**A screen of films with (111) faces by maximum atomic spin moment**

We look for a crystal with a maximum atomic spin moment of 1.87 μB, allowing 0.20 μB, among 13 films with (111) faces. One candidate at a time is calculated with r2SCAN in the unnamed plane-wave code. Earlier calculations give the mean nearest-neighbour distance for every candidate, as listed below.

```
candidate,crystal structure,film,mean nearest-neighbour distance (Å)
Ti2Al3(111),–,"12 Å, Ti at the surface",2.7800
Zn2Co3Pt15(111),–,"11 Å, Zn at the surface",2.6890
Ti2Co3Pt15(111),–,"11 Å, Ti at the surface",2.6840
GdZrPt6(111),–,"9 Å, Zr at the surface",2.7980
VPt3(111),Cu3Au type,11.3 Å,2.6762
CoPt3(111),Cu3Au type,8.8 Å,2.6779
LaGdPt6(111),–,"9 Å, La at the surface",2.8453
Fe2Co3Pt15(111),–,"11 Å, Fe at the surface",2.6858
MoO2(111),fluorite,8.5 Å,2.1028
Co(111),fcc,12.2 Å,2.4337
GdPt3(111),–,"9 Å, Gd at the surface",2.8499
GdScPt6(111),–,"9 Å, Sc at the surface",2.8130
MnPt3(111),Cu3Au type,4.5 Å,2.7204
```

Earlier data on films with (111) faces show a tendency that helps here. Those with a larger mean nearest-neighbour distance mostly also have a larger maximum atomic spin moment, and the next candidate is chosen accordingly. The first calculation, for Zn2Co3Pt15(111), gives a maximum atomic spin moment of 2.27 μB. Because this is too high, we try VPt3(111), which has a smaller mean nearest-neighbour distance (2.6762 Å), and obtain 1.86 μB. The search ends with VPt3(111), whose value of 1.86 μB meets the target of 1.87 μB. It took two runs.